For SiGe3Sn2 (Imm2), we seek the biaxial strain in the (001) plane that brings the mean nearest-neighbour distance to 2.5172 Å, allowing a deviation of 0.0008 Å. The values come from tblite 0.8.0 calculations with GFN1-xTB. Calculations are available at -1, -0.5, 0, +0.5 and +1 % and at no other settings.

A first calculation is made at 0 % and returns 2.5148 Å. The value so far is too low. Since stretching a crystal usually moves its atoms apart, the next setting is +0.5 %, which gives 2.5187 Å. No available setting meets the target of 2.5172 Å within the tolerance. It lies between the results for 0 % and +0.5 %, which are neighbours, and the nearer one is +0.5 %, giving 2.5187 Å. Joining the two results by a straight line gives about +0.31 %.